Finding the biaxial strain in the (100) plane at which TaMoS4 (Cm) has a given density

We want the density of TaMoS4 (Cm) to be 6.640 g/cm³, within 0.020 g/cm³. The question is which biaxial strain in the (100) plane gives this. Calculations with LDA in SIESTA answer it. The runs can be done at -1.5, -0.75, 0, +0.75 and +1.5 %. No other settings are possible.

At 0 %, the first calculation gives 6.549 g/cm³. The value so far is too low. We know that stretching a crystal usually lowers its density. So the next setting is −0.75 %, on the side this points to. It gives 6.626 g/cm³. The target of 6.640 g/cm³ is reached within the tolerance. The search ends after two runs.